# The biaxial strain in the (001) plane that gives InN (rock salt) a chosen volume per atom

The volume per atom of InN (rock salt) should come to 12.499 Å³, within 0.020 Å³. The biaxial strain in the (001) plane that achieves this is sought with PBEsol in GPAW. The available settings are -2.25, -1.5, -0.75 and 0 %, and nothing in between can be run.

Starting at -0.75 % yields 12.390 Å³. Because stretching a crystal usually gives it more volume, a value that is too low calls for a move toward 0 %. There the result is 12.495 Å³. Here the search ends, since the result is within the tolerance.